This search looks for the biaxial strain in the (0001) plane that gives Mg3ZnSi2O8 (R-3m) a minimum direct gap of 2.95 eV. The tolerance is 0.02 eV. Each run uses PBEsol in SIESTA. All structures had first been relaxed with PBE. Settings are fixed in advance. They are 0, +0.8, +1.6 and +2.4 %, and runs are possible at these only.

First run: at 0 %, the value is 3.45 eV. The first run used the setting at one end of the range. Its value was too high. Only settings on one side remain. The next run uses +1.6 %. It gives 3.13 eV.

A straight line through the last two runs reaches the target at about +2.50 %. The nearest available setting is +2.4 %. It gives 2.96 eV. This lies within the tolerance. The search took three runs.

All runs are collected below. The order is the order of calculation.

\begin{tabular}{lr}
\hline
strain (\%) & minimum direct gap (eV) \\
\hline
0 & 3.45 \\
1.6 & 3.13 \\
2.4 & 2.96 \\
\hline
\end{tabular}